Pressure as a means of setting the lattice parameter c of Al7NiPt2Ru4 (P4mm)

The aim is to find the pressure at which Al7NiPt2Ru4 (P4mm) has a lattice parameter c of 20.4421 Å, to within 0.0090 Å. Calculations were carried out with r2SCAN in GPAW. Results can be obtained at 0, 2, 4 and 6 GPa, but not at intermediate or further settings.

At 0 GPa, the initial calculation yields 20.4976 Å. So far the value is too high. It is known that pressure usually shortens the lattice parameters. The search therefore continues with 4 GPa, and the result is 20.3801 Å. The last two runs, joined by a straight line, point to approximately 1.9 GPa. At 2 GPa, the closest available setting, the value is 20.4377 Å. As this lies within the tolerance around the target value, 20.4421 Å, the search stops here after three runs.